Which of 15 crystals of space group P-43m has a density of 3.49 g/cm³, within 0.20 g/cm³? We calculate the density of one candidate at a time with PET-MAD-S 1.6 in UPET 0.3.1. The mean atomic mass of every candidate is already known, as the table below lists.

| candidate | mean atomic mass (u) |
|---|---|
| ScAl3N4 | 22.74 |
| Al4Sb3As | 68.52 |
| Ga4Bi3Sb | 128.45 |
| NbCu3S4 | 51.47 |
| Mg3As2P4 | 38.52 |
| Al4As3P | 45.46 |
| Li2Zn3Te4 | 80.05 |
| Si7C | 26.08 |
| AlIn3As4 | 83.89 |
| Hf3TaC4 | 95.56 |
| K4SnS4 | 44.82 |
| Si3Ge4Sn | 61.69 |
| NaAg3I4 | 106.78 |
| GaIn3Sb4 | 112.65 |
| B4AsN3 | 20.02 |

In earlier results for crystals of space group P-43m, candidates whose mean atomic mass is higher mostly have a density that is higher. This guides which one the search tries. For Li2Zn3Te4, the first candidate, the calculation returns 5.01 g/cm³. That is too high, so we pick a crystal with a lower mean atomic mass: NbCu3S4, with 51.47 u. It gives 4.11 g/cm³. On a straight line, the target sits at a mean atomic mass around 31.78 u. We pick Si7C, whose mean atomic mass of 26.08 u comes closest, and obtain 2.51 g/cm³. The last two results, joined by a straight line, suggest a mean atomic mass of about 41.63 u. Among those left, Mg3As2P4 (38.52 u) fits best. Its result is 2.91 g/cm³. That is too low, so we pick a crystal with a higher mean atomic mass: Al4As3P, with 45.46 u. It gives 3.38 g/cm³. This is the crystal the search is after, found after five runs.